The search here runs through 14 crystals of space group Pmm2, looking for a maximum zone-centre phonon frequency without LO shift of 325 cm⁻¹ within 30 cm⁻¹. Each candidate is calculated in turn with PBEsol, using VASP 6.6.1. Each candidate's volume per atom has been calculated before, and the values are listed below.

```
candidate,volume per atom (Å³)
ZnGeCS,15.4
BAsC2,9.2
MgGa2GeN4,11.6
KScTi2O6,12.3
Si5Ge3,20.9
Mg2Cd4Te5Se,32.9
AlBAsN,12.1
ScCuTeS,20.7
Na2TaNbO6,12.3
ZnSnS2,20.6
SrHfTiPbO6,13.1
AlC2N,8.2
AlCuRh2,13.1
YAgTeS,24.5
```

For crystals of space group Pmm2, earlier calculations suggest that the maximum zone-centre phonon frequency without LO shift is mostly lower when the volume per atom is larger. The choice of candidates follows that trend.

The first candidate is ScCuTeS, and its maximum zone-centre phonon frequency without LO shift comes out as 400 cm⁻¹. Since the value is above the target, Si5Ge3 follows, its volume per atom of 20.9 Å³ being larger. It returns 476 cm⁻¹. With Si5Ge3, the value drifts away from the target despite the rule of thumb. So volume per atom is only part of the picture, and the search carries on. Since the value is above the target, YAgTeS follows, its volume per atom of 24.5 Å³ being larger. It returns 325 cm⁻¹. That matches the target of 325 cm⁻¹, so this crystal is the one sought.